Here the question is at which strain along [001] under uniaxial stress the transverse strain of In5SbP4 (I-4m2) comes to 0.62 % (within 0.06 %). Calculations with GFN1-xTB in tblite provide the answer. Runs are available at -1.5, -0.75, +0.75 and +1.5 % and at no other settings.

A first run at +0.75 % returns -0.30 %. The value so far is too low. Since a crystal that is stretched in one direction usually shrinks across it, the next run moved to -1.5 %, which gave 0.60 %. That result lies within the tolerance, and no further runs were needed. The search took two runs in total.